At which pressure does HfSn3O8 (P2) have a minimum direct gap of 4.42 eV? Tolerance 0.03 eV. Runs use HSE06@PBE in GPAW 26.7.0. Note on geometry. Relaxed earlier with r2SCAN, a different method. The available settings are 0, 3, 6 and 12 GPa. Nothing in between can be run.

Initial setting 0 GPa. Got 4.14 eV. The value from the first run was too low. That run was already at an end of the available settings. So the search moves to the one side left. Next is 3 GPa, with 4.29 eV. A line through the last two points hits the target near 5.6 GPa. Closest option is 6 GPa. Got 4.43 eV. This is within the tolerance of the target. The search ends.